This section searches for the thickness of a film with (111) faces that brings the density of states near the Fermi level of Co (fcc) to 0.983 states/eV per atom, to within 0.010 states/eV per atom, using PBE calculations in VASP. For this question the available settings are 4.1, 8.1, 12.2 and 16.2 Å. No other values can be computed.

The search starts at 16.2 Å, with a result of 1.063 states/eV per atom.

The search began at the edge of the available settings, where the result came out too high. This leaves one direction open, and the run with 12.2 Å gives 0.982 states/eV per atom. This is within the tolerance of the target, so the search ends after two runs.